# Search among crystals of four elements for a crystal with a given formation energy

Which of 11 crystals of four elements has a formation energy of −1.3077 eV/atom within 0.0900 eV/atom? The formation energy is calculated with r2SCAN in the unnamed code, one candidate at a time.

Each candidate's mean atomic mass, already known, is listed in the table.

```
candidate   structure  mean atomic mass (u)
KMg2InS4        I-42m                  41.3
TiTaVN3           P-6                  53.6
ZrTiGe2O8        Immm                  34.4
ZrHfTiN3         P3m1                  59.9
Zn5CdSe2S4       P3m1                  60.5
Ga3CuP2Se2      P-4m2                  61.6
GeBi2Te2S2       Imm2                 115.7
Hf2TiNbN4       I-4m2                  69.2
SrZrAl2O6       I-42m                  32.9
La2AgAuSb4      P-4m2                 133.7
Cu2HgSnS4         I-4                  71.8
```

Among crystals of four elements, a higher mean atomic mass has mostly gone with a higher formation energy in earlier results. The choice is guided by this. The first candidate, Ga3CuP2Se2, gives −0.5424 eV/atom. A lower mean atomic mass should lower the result, so ZrTiGe2O8 (34.4 u) is calculated next, giving −2.6012 eV/atom. A linear estimate from the last two results places the target at a mean atomic mass of about 51.5 u. The closest remaining candidate is TiTaVN3, at 53.6 u, which gives −1.3363 eV/atom. The search therefore ends here, with this crystal as the one sought.